Search over biaxial strain in the (0001) plane for the strain normal to the plane of SiSe2 (P3_121)

The aim is the biaxial strain in the (0001) plane at which SiSe2 (P3_121) has a strain normal to the plane of -0.21 %, within 0.02 %. Runs with PBEsol in VASP 6.6.1 are used to find it. Runs are available only at -1, -0.5, +0.5 and +1 %.

The first run, at -0.5 %, gives 0.10 %. So far the value was too high. The next setting, +0.5 %, lies on the side indicated by the fact that a crystal that is stretched in a plane usually gets thinner across it. Its result was -0.10 %. By a straight line through the two latest values, the target lies at about +1.05 %. At +1 %, the nearest setting, the result is -0.20 %. This is within the tolerance. The search ends after three runs.